Selecting among crystals of space group I-42m by minimum direct gap

Calculations with r2SCAN in VASP determine the minimum direct gap of 10 crystals of space group I-42m, one at a time, until one comes to 3.948 eV, within 0.080 eV.

Earlier calculations give the volume per atom for every candidate, as listed below.

| candidate | volume per atom (Å³) |
|---|---|
| HfZnCu2Se4 | 22.9 |
| ZrZnCu2Se4 | 23.1 |
| CdAg2SiTe4 | 31.5 |
| TiZnCu2Se4 | 22.0 |
| SrTi2PbO6 | 12.1 |
| Na2SrPbS4 | 26.0 |
| AlAuHg2S4 | 23.4 |
| Cu2HgI4 | 33.4 |
| SrZr2PbO6 | 14.1 |
| Ag2HgSiTe4 | 31.6 |

For crystals of space group I-42m, earlier results link the volume per atom to the minimum direct gap: where the volume per atom is larger, the minimum direct gap is mostly smaller. The choice of candidates follows this.

The first candidate is AlAuHg2S4, with a minimum direct gap of 0.287 eV. With the value too low, the next candidate is SrZr2PbO6, with a smaller volume per atom (14.1 Å³). It yields 3.898 eV. This is the crystal sought. The search took two runs.